**Search among crystals of space group Pmm2 for a crystal with a prescribed transverse speed of sound**

We sought which of 11 crystals of space group Pmm2 has a transverse speed of sound of 2.41 km/s, within 0.05 km/s, calculating the transverse speed of sound one candidate at a time with PBE in Quantum ESPRESSO 7.5.

For each candidate, the table below gives the volume per atom obtained in earlier calculations.

| candidate | volume per atom (Å³) |
|---|---|
| SrZrTiPbO6 | 13.89 |
| ZnCdSeS | 24.69 |
| SrTi2PbO6 | 13.90 |
| Al3BAs2P2 | 19.67 |
| MgCdSeS | 26.37 |
| AlGaIn2As2P2 | 24.90 |
| MgZn3Se4 | 24.33 |
| WMoSiC | 12.99 |
| CdHgSeS | 28.25 |
| CaTi2PbO6 | 13.59 |
| AlGaIn2As4 | 26.44 |

For crystals of space group Pmm2, earlier results indicate that the transverse speed of sound is mostly lower where the volume per atom is larger. We use this to guide the choice. We began with ZnCdSeS, whose transverse speed of sound comes out as 2.11 km/s. With the result below the target, we turned to Al3BAs2P2, whose volume per atom of 19.67 Å³ is smaller, and found 3.98 km/s. On a linear estimate, the target should be met at a volume per atom near 23.88 Å³. MgZn3Se4, with a volume per atom of 24.33 Å³, is the nearest of the remaining crystals and gives 2.26 km/s. The search therefore concludes without finding a suitable crystal. According to the guiding rule and the values obtained so far, the volume per atom of the wanted crystal should lie between 19.67 Å³ and 24.33 Å³, but every untried candidate lies outside this window. The nearest value, 2.26 km/s, was found for MgZn3Se4.